Searching among crystals of the NiAs type for a chosen band gap

Which of 10 crystals of the NiAs type has a band gap of 1.3 eV, within 0.2 eV? To answer this, r2SCAN calculations are run in VASP on one candidate after another.

The volume per atom of each candidate, known from earlier calculations, is listed in the table below.

| candidate | volume per atom (Å³) |
|---|---|
| KF | 18.79 |
| SiC | 8.31 |
| BeS | 12.39 |
| SrO | 17.00 |
| NiSb | 17.13 |
| RbBr | 41.45 |
| AgCl | 21.52 |
| KI | 44.65 |
| KBr | 36.19 |
| KCl | 31.14 |

Earlier results for crystals of the NiAs type indicate that a larger volume per atom mostly goes together with a larger band gap. The choice of candidates was based on this.

Starting with NiSb, the calculated band gap is 0.0 eV. The value falls short of the target, and the search therefore moves to a larger volume per atom. For AgCl, with a volume per atom of 21.52 Å³, the result is 1.4 eV. Since this lies within the tolerance, the crystal in question is the one sought, and the search stops after two runs.